The pressure at which the volume per atom of TaNb4N5 (R-3m) equals 10.705 Å³ within 0.020 Å³ is sought. Calculations are carried out with r2SCAN+rVV10 in VASP. Calculations can be performed only at 0, 4, 8, 12 and 16 GPa.

At 0 GPa, a value of 10.906 Å³ is obtained in the first run. So far the result is too high. It is known that pressure lowers the volume per atom. The search is therefore moved to 8 GPa, and 10.655 Å³ is obtained. Since the results at 0 GPa and 8 GPa bracket the target, a run at 4 GPa is carried out next and yields 10.776 Å³. The target of 10.705 Å³ is bracketed by the results for 4 GPa and 8 GPa, two adjacent settings, and no further setting can be tried. Since neither result is within the tolerance, the search is ended without a match. The closest result, 10.655 Å³, belongs to 8 GPa. Interpolating linearly gives about 6.3 GPa for the target.